The task is to pick from 10 crystals of space group R-3c one whose formation energy is −2.28 eV/atom, to within 0.10 eV/atom. I run r2SCAN calculations in VASP for one candidate after another.

Known in advance is the mean atomic mass of each candidate, as follows.

\begin{tabular}{lr}
\hline
candidate & mean atomic mass (u) \\
\hline
Ag2Cl3 & 64.42 \\
Cu2AgSn3 & 98.52 \\
LaCrO3 & 47.78 \\
LaCrS3 & 57.42 \\
Ag2F3 & 54.55 \\
SrNbO3 & 45.70 \\
Ag2Br3 & 91.09 \\
Ag2I3 & 119.29 \\
Zr3O2 & 61.13 \\
Pd3C & 82.82 \\
\hline
\end{tabular}

I choose using a trend from earlier results for crystals of space group R-3c: where the mean atomic mass is higher, the formation energy is mostly higher as well.

I start with LaCrO3, whose formation energy comes out as −3.22 eV/atom.

The value is too low, so the next candidate is Zr3O2, with a higher mean atomic mass of 61.13 u. It yields −2.33 eV/atom.

This is the crystal I was looking for, found after two runs.